# Finding among crystals that contain chlorine a crystal with a given density

The target is a density of 3.01 g/cm³, within 0.10 g/cm³, and the candidates are 14 crystals that contain chlorine. Calculations with PBE in the unnamed code are run for one candidate after another. The following table gives the mean atomic mass of every candidate, which is known in advance.

| candidate | mean atomic mass (u) |
|---|---|
| Cu2Cl (cubic Laves) | 54.2 |
| BaCdCl4 (I-42m) | 65.3 |
| SnCl (Pmmm) | 77.1 |
| BaBCl3 (P-4m2) | 50.9 |
| Cd3Cl3O (Pm-3m) | 65.7 |
| Hf7Cl (P-6m2) | 160.6 |
| Si2Cl (P4/mmm) | 30.5 |
| TiCl2F (P-6m2) | 34.4 |
| LiCl2 (fluorite) | 25.9 |
| Ag4BrCl3 (C2/m) | 77.2 |
| SrCl2 (I4mm) | 52.8 |
| SrCl2 (fluorite) | 52.8 |
| Al5Cl2 (P4/mmm) | 29.4 |
| WCl2F4 (P4_2/mnm) | 47.2 |

Previous results for crystals that contain chlorine point to a common trend, in which candidates with a higher mean atomic mass mostly have a higher density. This trend is used to pick the next candidate. The search begins with BaCdCl4, which gives 3.36 g/cm³. The last result exceeds the target, so Cu2Cl is calculated next, with a lower mean atomic mass of 54.2 u. It gives 5.75 g/cm³. Contrary to the rule of thumb, Cu2Cl lies further from the target than the previous candidate. This shows that the mean atomic mass is not the only factor, and the search goes on. Since the value is too high, a candidate with a lower mean atomic mass is chosen next. This is LiCl2, whose mean atomic mass is 25.9 u, and its result is 2.06 g/cm³. From the last two points, a straight line predicts a mean atomic mass of roughly 33.2 u. The nearest remaining crystal is TiCl2F, with 34.4 u. It yields 2.77 g/cm³. The last result falls short of the target, so WCl2F4 is calculated next, with a higher mean atomic mass of 47.2 u. It gives 2.65 g/cm³. The value for WCl2F4 went in the wrong direction, despite what the mean atomic mass suggested. The mean atomic mass alone does not fix the result, so the search carries on. To bring the value up, the next candidate should have a higher mean atomic mass. The choice is SrCl2 (I4mm), at 52.8 u, which gives 3.02 g/cm³. This crystal is the one that was looked for, so the search ends here.